The task is to bring the maximum zone-centre phonon frequency without LO shift of NbCo3 (Cu3Au type) to 280.67 cm⁻¹, within 1.00 cm⁻¹, by changing the biaxial strain in the (001) plane. Each run is a PET-OMAD-S calculation in UPET 0.3.1. The choice is limited to -3, -2, -1 and 0 %. A run at a setting in between is not possible.

We start at 0 %. The result is 254.84 cm⁻¹. The first run already sat at an end of the range and came out too low. So the search can only move in one direction. We try −1 % next. It gives 263.99 cm⁻¹. By a straight line through the last two runs, the target lies near −2.8 %. The nearest setting is −3 %. It yields 281.19 cm⁻¹. The value matches 280.67 cm⁻¹ within the tolerance, and no further run is needed.